# The thickness of a film with (11-20) faces required for a given density of states near the Fermi level of TaW2C3 (P-6m2)

The question considered here is at which thickness of a film with (11-20) faces the density of states near the Fermi level of TaW2C3 (P-6m2) reaches 0.741 states/eV per atom, to within 0.010 states/eV per atom. It is answered by calculations with PBEsol in VASP. Only the settings 4.4, 5.9, 7.3 and 8.8 Å are accessible to calculation.

A first calculation at 8.8 Å yields 0.525 states/eV per atom. The search began at a setting at the edge of the range, where the value proved too low. This leaves settings on a single side, of which 5.9 Å comes next. Its result is 0.585 states/eV per atom. Since the last result approached the target without reaching it, the setting is moved further on, to 4.4 Å, yielding 0.747 states/eV per atom. The result is thus close enough to the target, and the search is complete after three runs.